Among 9 crystals of space group C2 that contain lead, we want one with a density of 4.488 g/cm³, give or take 0.200 g/cm³. The calculations use PET-OMAD-S in UPET 0.3.1 and treat one candidate per run.

We already have the mean atomic mass for all candidates, as listed here.

```
candidate   mean atomic mass (u)
ScTaGe2Pb2                   131
Ge4Sn5PbC2                    93
Si9Pb                         46
ScTaGePb3                    153
Ge9Pb                         86
Nb2Pb3O8                      72
V2Pb3O8                       65
Ta2Pb3O8                      85
Pb3As2O8                      69
```

The search is guided by a trend seen in earlier results for crystals of space group C2 that contain lead. Those with a higher mean atomic mass mostly also have a higher density.

First up is Ta2Pb3O8, with a result of 9.477 g/cm³. Since the value is too high, we pick Si9Pb, whose mean atomic mass is lower at 46 u. The calculation gives 4.601 g/cm³. This is the crystal the search was looking for.